Finding the biaxial strain in the (001) plane that gives Na2S (antifluorite) a target phonon-limited electron mobility at 300 K normal to the strained plane

For Na2S (antifluorite), the biaxial strain in the (001) plane giving a phonon-limited electron mobility at 300 K normal to the strained plane of 95 cm²/(V s) within 1 cm²/(V s) is sought through PBEsol calculations in Quantum ESPRESSO. The mobility also draws on other calculations: HSE06 bands from VASP, and GGA electron–phonon couplings from Quantum ESPRESSO. The accessible settings are limited to -2, -1, 0, +1 and +2 %.

We start at 0 % and obtain 86 cm²/(V s). This is too low, and one run does not indicate the direction, so a second run at -1 % follows. It gives 89 cm²/(V s). Next comes -2 %, the setting closest to the linear estimate of about -3.0 %. It gives 95 cm²/(V s). Agreement with the target of 95 cm²/(V s) is within the tolerance, which concludes the search after three runs.

In order of execution, the calculations discussed above are as follows.

| strain (%) | phonon-limited electron mobility at 300 K normal to the strained plane (cm²/(V s)) |
|---|---|
| 0 | 86 |
| -1 | 89 |
| -2 | 95 |